A crystal with a Debye temperature of 460.40 K, within a tolerance of 10.00 K, is sought among 17 crystals of space group P4/mmm. Calculations are performed one crystal at a time, with PET-OMat-S in UPET.

The candidates and their previously known mean atomic masses are as follows.

\begin{tabular}{lr}
\hline
candidate & mean atomic mass (u) \\
\hline
Sr2MnCrO6 & 37.8 \\
AlNi6Pt & 71.8 \\
NaSmS2 & 59.4 \\
MnCr2Fe & 53.7 \\
Zr2ZnPd & 88.6 \\
WMo3 & 117.9 \\
MnFe3Co2 & 56.7 \\
TaNbRh6 & 111.4 \\
In4NiPd & 104.1 \\
Sr2VGaO6 & 39.2 \\
Al3Rh2Ru & 64.6 \\
Mn4In5Ni & 85.3 \\
LaVSO2 & 50.8 \\
TiAl6W & 49.2 \\
Ba2SeS & 96.4 \\
Al5RhW2 & 75.7 \\
NaNbSO2 & 36.0 \\
\hline
\end{tabular}

In earlier results for crystals of space group P4/mmm, the mean atomic mass and the Debye temperature mostly move in opposite directions: a higher mean atomic mass goes with a lower Debye temperature. This trend is used in selecting the next candidate. Starting with WMo3, a value of 415.09 K was obtained. Being below the target, the result points to a lower mean atomic mass. For TaNbRh6 (mean atomic mass 111.4 u), the calculation gave 454.30 K. This is within the tolerance of the target, so this crystal is the one sought, and the search was ended after two runs.